The search is for a crystal among 12 crystals of space group Cm whose longitudinal speed of sound is 6.2 km/s within 0.3 km/s. Calculations with GFN1-xTB in tblite 0.8.0 are done for one candidate at a time.

Earlier calculations provide volume per atom for all candidates, as summarised below.

```
candidate     volume per atom (Å³)
Al3Ga4As7                   22.978
Al5GaAs5P                   21.924
Al5AsP4                     21.455
Al3Ga2InAs5P                22.823
B6AsN5                       7.152
Si4Ge5Sn                    23.920
B8P3N5                       8.104
Ga4In2As3P3                 23.762
Si7Ge4Sn3                   24.485
Al3AsP2                     21.423
TaSi4C5                     11.801
Ga6SbAs5                    24.860
```

Among crystals of space group Cm, longitudinal speed of sound mostly falls as volume per atom rises according to earlier results. This trend was used to pick the next candidate.

Starting with Al5GaAs5P, a value of 5.2 km/s is found.

Too low a value is obtained, so the search moves to a smaller volume per atom. Al3AsP2, at 21.423 Å³, gives 6.4 km/s.

This is therefore the crystal that was being looked for, with the target of 6.2 km/s met within tolerance.